Using EAM in LAMMPS 22 Jul 2025, we look for the biaxial strain in the (001) plane at which TaW3Mo3 (Cm) reaches a density of 15.15 g/cm³, allowing a deviation of 0.01 g/cm³. Runs exist for -0.5, 0, +0.5 and +1 % and for no other settings, so the question has to be answered on this grid.

Our first run is at 0 %. It gives 15.05 g/cm³.

As stretching a crystal usually lowers its density, and the present value is too low, the search moves towards −0.5 %. With this setting we obtain 15.14 g/cm³.

This is within the tolerance of the target, so the search ends here.